Among 9 crystals of space group P4/mmm that contain nitrogen, the search is for a crystal with a density of states near the Fermi level of 0.349 states/eV per atom, allowing 0.010 states/eV per atom. Each candidate's density of states near the Fermi level is computed in turn with PBEsol in GPAW.

The table below lists the candidates together with their volume per atom, as obtained in earlier calculations.

```
candidate  volume per atom (Å³)
Al2PN                      12.5
Ta2CN                      10.7
TaMoN2                     10.2
ZrWN2                      10.8
ZrNbCN                     11.4
WMoN2                       9.9
ZrTaCN                     11.4
NbMoN2                     10.2
VMoN2                       9.3
```

In crystals of space group P4/mmm that contain nitrogen, as earlier calculations show, a larger volume per atom mostly coincides with a lower density of states near the Fermi level. The search takes this tendency as its guide.

The first calculation, for Al2PN, yields 0.137 states/eV per atom.

The last result lies below the target, which points to a crystal with a smaller volume per atom. ZrNbCN, at 11.4 Å³, produces 0.355 states/eV per atom.

That matches the target of 0.349 states/eV per atom, so this crystal is the one being looked for.